Task: find the biaxial strain in the (0001) plane at which the maximum zone-centre phonon frequency without LO shift of Ti (hcp) reaches 173.44 cm⁻¹, within 0.60 cm⁻¹. Calculations with r2SCAN in the unnamed plane-wave code answer this. At -2.4, -1.6, -0.8 and 0 % a run is possible, and at no other setting.

A first calculation at -1.6 % returns 180.78 cm⁻¹. Too high so far. With a single point the direction is unknown, so -0.8 % is tried next, giving 173.15 cm⁻¹. Close enough to 173.44 cm⁻¹. The search stops after two runs. For exactly 173.44 cm⁻¹, interpolation between runs gives about -0.830 %.